We sought, among 9 crystals of space group R3m, one with an elastic constant C11 of 231.8 GPa, within 7.0 GPa. The elastic constant C11 was calculated for one candidate at a time, using AM05 in SIESTA.

Below, the candidates are listed together with their volume per atom, taken from earlier calculations.

| candidate | volume per atom (Å³) |
|---|---|
| GaAlAs2 | 23.3 |
| Mg2Zn3Se5 | 24.8 |
| GaAlSb2 | 29.4 |
| KLaBrN | 25.3 |
| MgHgS2 | 24.5 |
| BaTiO3 | 12.9 |
| AlInO3 | 11.1 |
| MgSnN2 | 14.5 |
| MgGeN2 | 12.3 |

Earlier results for crystals of space group R3m show that those with a larger volume per atom mostly have a lower elastic constant C11, and this trend guided the choice of candidates.

With GaAlAs2 as the first candidate, the elastic constant C11 is 133.4 GPa. With the value below the target, we turned to MgSnN2, whose volume per atom is smaller at 14.5 Å³, giving 209.3 GPa. From the last two results, a straight line meets the target at a volume per atom of roughly 11.9 Å³. Among those left, MgGeN2 is nearest with 12.3 Å³, and its result is 234.6 GPa. With this result within the tolerance, the crystal meets the target of 231.8 GPa, and no further candidates were examined.